Locating a specified Young's modulus among crystals of space group P-3m1

For 12 crystals of space group P-3m1, the Young's modulus is calculated with SevenNet-l3i5 in SevenNet 0.13.0, candidate by candidate, until one reaches 170.4 GPa within 10.0 GPa.

The following table lists the mean nearest-neighbour distance for each candidate, taken from earlier calculations.

```
candidate   mean nearest-neighbour distance (Å)
Zr2TaC2N                                  2.290
LuGa2InO6                                 2.014
AlGaAu2O4                                 2.018
Ba2SrTi3O9                                2.165
Ba2SrO3                                   2.720
Sr3ZrTi2O9                                2.141
WMoN2                                     2.198
LaAl2Pb2                                  2.950
Cr3NiBi4                                  2.827
W2MoO9                                    1.928
NiRu5                                     2.650
Ni2Pd                                     2.516
```

Earlier results for crystals of space group P-3m1 show that those with a larger mean nearest-neighbour distance mostly have a lower Young's modulus. The search uses this to choose the next candidate.

1. First calculated is WMoN2. Its Young's modulus comes out as 327.3 GPa.
2. Too high. The next candidate, Ba2SrO3, has a larger mean nearest-neighbour distance of 2.720 Å and gives 100.3 GPa.
3. The last two results define a straight line that meets the target at a mean nearest-neighbour distance of about 2.559 Å. The nearest remaining candidate, Ni2Pd at 2.516 Å, yields 171.6 GPa.

This crystal is the one that was looked for, and the search ends after three runs.